# Finding the strain along [0001] under uniaxial stress at which Fe2Co3Pt (P-3m1) reaches a target mean nearest-neighbour distance

For Fe2Co3Pt (P-3m1), the aim is to find the strain along [0001] under uniaxial stress at which the mean nearest-neighbour distance comes to 2.373 Å, within 0.002 Å, using PBEsol calculations in VASP. Only the settings -2.4, -1.2, 0, +1.2 and +2.4 % were available for the runs.

First, 0 % is tried, giving 2.406 Å. It is known that stretching a crystal usually moves its atoms apart. With the present value too high, the next run therefore uses -1.2 %, which yields 2.394 Å. Drawing a straight line through the last two results puts the target at about -3.3 %, so the next run is at -2.4 %, the nearest setting available. It gives 2.372 Å. The tolerance is satisfied at this point, which concludes the search.

All of the runs described so far are summarised below, in the sequence in which they were performed.

| strain (%) | mean nearest-neighbour distance (Å) |
|---|---|
| 0 | 2.406 |
| -1.2 | 2.394 |
| -2.4 | 2.372 |